Calculations with PBEsol in VASP are used to find the biaxial strain in the (001) plane at which BaSr2Sn3O9 (P4/mmm) attains an in-plane stress of -11.378 GPa, to within 1.000 GPa. Calculations are available only at the settings -3, -1.5, +1.5 and +3 %.

At +1.5 %, the initial run gives 4.647 GPa. The value obtained so far is too high. Since more stretching needs more tensile stress, the next run uses -1.5 %, which gives -5.480 GPa. Following a straight line through the two latest results leads to about -3.2 %. The nearest setting, -3 %, produces -11.935 GPa. This is within the tolerance, and the search ends after three runs.